Here is how I searched the 11 crystals that contain cadmium for one with a minimum direct gap of 1.110 eV, to within 0.050 eV. Each minimum direct gap was calculated separately with PBEsol in the unnamed plane-wave code.

The following table gives the formation energy of all the candidates, as found in earlier calculations.

| candidate | structure | formation energy (eV/atom) |
|---|---|---|
| MgCd2Te3 | P3m1 | -0.529 |
| Cd2Pb2Te3Se | P3m1 | -0.282 |
| ZnCd5Te4Se2 | P3m1 | -0.426 |
| Zn3CdS4 | Pmm2 | -0.773 |
| CdCu2SiSeS3 | Cm | -0.505 |
| ZnCd4Te4Se | R3m | -0.406 |
| HfCdN2 | I4_1/amd | -0.797 |
| Cd5HgTe6 | P3m1 | -0.336 |
| CdSiAs2 | I-42d | -0.101 |
| Zn3Cd2SeS4 | R3m | -0.698 |
| Cd4Hg2SeS5 | P3m1 | -0.478 |

Among crystals that contain cadmium, a higher formation energy has mostly gone with a smaller minimum direct gap in earlier results, which helped decide which candidate to try. My first choice was MgCd2Te3, and its minimum direct gap turned out to be 1.046 eV. That is too low, so next I took a crystal with a lower formation energy: Zn3Cd2SeS4, whose formation energy is -0.698 eV/atom. It gave 1.141 eV. This is therefore the crystal the search was meant to find, reached after two runs.